# Which of the crystals that contain gallium has the wanted maximum zone-centre phonon frequency without LO shift

The aim is to find, among 9 crystals that contain gallium, one whose maximum zone-centre phonon frequency without LO shift comes to 856.7 cm⁻¹, within 20.0 cm⁻¹. I ran SevenNet-0 in SevenNet for one candidate at a time.

Here are the candidates with their mean atomic mass, which I had before the search.

| candidate | mean atomic mass (u) |
|---|---|
| GaCuSn2O6 (R3) | 47 |
| GaCo3Cu4 (P3m1) | 63 |
| Sc2Ga2SiO8 (C2/m) | 30 |
| YSc3Ga3In2N9 (P31m) | 44 |
| Y3Sc2GaN6 (P4mm) | 43 |
| AlGaCu2O4 (P-3m1) | 36 |
| Ga4Ni3 (C2/m) | 65 |
| AlGaAsN (P3m1) | 46 |
| La2Ga2SbAsP2 (Pmm2) | 84 |

I chose candidates using a trend from earlier results for crystals that contain gallium. Within this group, a higher mean atomic mass is mostly accompanied by a lower maximum zone-centre phonon frequency without LO shift.

1. The search began with AlGaCu2O4, which gave a maximum zone-centre phonon frequency without LO shift of 751.1 cm⁻¹.
2. Too low. I picked Sc2Ga2SiO8 next, with a lower mean atomic mass of 30 u, and obtained 856.4 cm⁻¹.

With this result within the tolerance, the search is over after two runs, and this is the crystal I was after.